**A crystal with a chosen maximum atomic spin moment among crystals of space group Cmmm**

Target: a maximum atomic spin moment of 1.287 μB, within 0.100 μB. The candidates are 9 crystals of space group Cmmm. Their maximum atomic spin moment is calculated one by one with LDA in Quantum ESPRESSO. All structures had first been relaxed with PBEsol.

The table below shows the density of states near the Fermi level for each candidate. These values come from earlier calculations.

| candidate | DOS within 0.2 eV of the Fermi level (states/eV per atom) |
|---|---|
| Fe4Co5Pd | 1.385 |
| NbVSe4 | 0.758 |
| MnCr2Ni2Pt3 | 1.562 |
| Co2NiPt | 1.136 |
| VFeO4 | 0.727 |
| Mn2Co2N | 0.792 |
| MnNi2Pd2Pt3 | 1.409 |
| MnNi2Pt3Ru2 | 1.515 |
| NbRuO4 | 0.699 |

Among crystals of space group Cmmm, a higher density of states near the Fermi level mostly goes with a larger maximum atomic spin moment. Earlier results show this. The choice of candidate follows from it.

A first calculation for MnCr2Ni2Pt3 gives 1.854 μB. Too high. The next pick is Fe4Co5Pd, whose density of states near the Fermi level is lower, at 1.385 states/eV per atom. The result is 2.561 μB. For Fe4Co5Pd, the value went the wrong way. The rule of thumb failed here. The density of states near the Fermi level alone does not decide. The search continues. Since the value is above the target, a crystal with a lower density of states near the Fermi level is chosen next. This is Mn2Co2N (0.792 states/eV per atom), which gives 1.956 μB. The result is too high. Next comes VFeO4, with a lower density of states near the Fermi level of 0.727 states/eV per atom. Its value is 1.286 μB. It matches the target of 1.287 μB. The search stops after four runs.